Search over biaxial strain in the (0001) plane for Li2ZrTeO6 (R3). Goal: minimum optical phonon frequency 160.0 cm⁻¹ ± 0.8 cm⁻¹. Each run uses PBE in VASP. The available settings are limited to -1.6, -0.8, 0, +0.8 and +1.6 %.

The first run, at 0 %, gives 161.9 cm⁻¹. This is above the target. To find which way to go, a second run follows at +1.6 %. It gives 146.8 cm⁻¹. Target between 0 % and +1.6 %. Intermediate run at +0.8 %: 160.0 cm⁻¹. This is within tolerance. The search ends.